The task is to find the biaxial strain in the (001) plane that brings the density of Hg4Se3S (P-43m) to 7.87 g/cm³. A deviation of up to 0.01 g/cm³ is accepted. We use PBEsol in VASP 6.6.1. Only the settings -2.4, -1.2, 0, +1.2 and +2.4 % are available for runs.

At -1.2 %, the first run yields 7.96 g/cm³. The value so far is too high. It is known that stretching a crystal usually lowers its density. The next run therefore used 0 % and gave 7.91 g/cm³. A straight line through the last two runs reaches the target at about +1.0 %. The nearest available setting is +1.2 %. It gives 7.87 g/cm³. This is close enough to the target of 7.87 g/cm³. The search stops here.

The runs are collected below in the order in which they were done.

| strain (%) | density (g/cm³) |
|---|---|
| -1.2 | 7.96 |
| 0 | 7.91 |
| 1.2 | 7.87 |